### Finding a crystal with the wanted surface energy among films with (110) faces

Goal: find which of 13 films with (110) faces comes to a surface energy of 2.820 J/m², within 0.090 J/m². I ran r2SCAN in VASP, one candidate after another. From earlier calculations I have the mean nearest-neighbour distance for every candidate:

| candidate | crystal structure | film | mean nearest-neighbour distance (Å) |
|---|---|---|---|
| BN(110) | zinc blende | 5.1 Å | 1.4817 |
| Al2InN3(110) | Cmc2_1 | 14.7 Å | 1.9076 |
| CuSi2N3(110) | Cmc2_1 | 14.2 Å | 1.7411 |
| AlN(110) | zinc blende | 20.1 Å | 1.8678 |
| FeSi2(110) | fluorite | 9.4 Å | 2.2894 |
| Pb2SeS(110) | P4/mmm | 9.0 Å | 2.9269 |
| WB(110) | I4_1/amd | 5.5 Å | 2.0658 |
| Cd2TeSe(110) | Pmn2_1 | 8.0 Å | 2.6087 |
| MgZnSe2(110) | I-42d | 4.1 Å | 2.4023 |
| BeS(110) | zinc blende | 5.2 Å | 2.0446 |
| In2Au(110) | antifluorite | 11.6 Å | 2.8270 |
| AlPt(110) | CsCl type | 4.3 Å | 2.5961 |
| TiO2(110) | P4_2/mnm | 9.7 Å | 1.8895 |

Earlier results for films with (110) faces show that those with a larger mean nearest-neighbour distance mostly have a lower surface energy. I used this to guide the choice.

The search starts at TiO2(110), whose surface energy is 0.982 J/m².

Too low. I moved to CuSi2N3(110), whose mean nearest-neighbour distance is smaller at 1.7411 Å, and got 1.669 J/m².

By a straight line through the two latest results, the target lies near a mean nearest-neighbour distance of 1.4925 Å. So next is BN(110), at 1.4817 Å: 2.851 J/m².

This crystal fits the target within the tolerance, and I stopped the search after three runs.